Identifying one of the crystals that contain aluminium with a specified transverse speed of sound

The task is to find which of 13 crystals that contain aluminium has a transverse speed of sound of 4.098 km/s, within 0.100 km/s. The transverse speed of sound is calculated for one candidate at a time with PET-OMAD-S in UPET. The mean atomic mass is already known for every candidate and is listed below.

```
candidate    structure  mean atomic mass (u)
AlGa3Ag4S8          C2                 57.76
Al3AsPN           Imm2                 33.47
Sc2Al2InN5        C2/m                 32.87
Ti2NbAl5        P4/mmm                 40.44
Al2Ga3InSb6       P31m                 92.38
AlCu2Ag2          I4mm                 73.96
Al6Cu3Ir          P3m1                 54.48
AlIn3As4         P-43m                 83.89
YAlO3             P3m1                 32.78
Y2ScAlN4          Cmmm                 38.22
TiNbAlC          P-6m2                 44.94
Al4In4Sb7As       Fmm2                 93.40
Al4CuRu         P4/mmm                 45.42
```

In earlier work on crystals that contain aluminium, crystals with a higher mean atomic mass have mostly shown a lower transverse speed of sound. The next candidate is chosen with this in mind.

For Al2Ga3InSb6, the first candidate, the calculation gave 2.185 km/s.

As the value is too low, the search moved to a lower mean atomic mass, choosing Al6Cu3Ir (54.48 u). The calculation gave 3.256 km/s.

Too low. Following the rule of thumb, Y2ScAlN4 was chosen next for its lower mean atomic mass of 38.22 u, and it gave 4.738 km/s.

A linear estimate from the last two results placed the target at a mean atomic mass of about 45.24 u. The nearest candidate left was Al4CuRu (45.42 u), which gave 2.879 km/s.

Drawing a straight line through the previous two results pointed to a mean atomic mass of about 40.70 u. Among those left, Ti2NbAl5 (40.44 u) was closest. Its result was 4.083 km/s.

This identifies the crystal in question, and no further candidates were examined.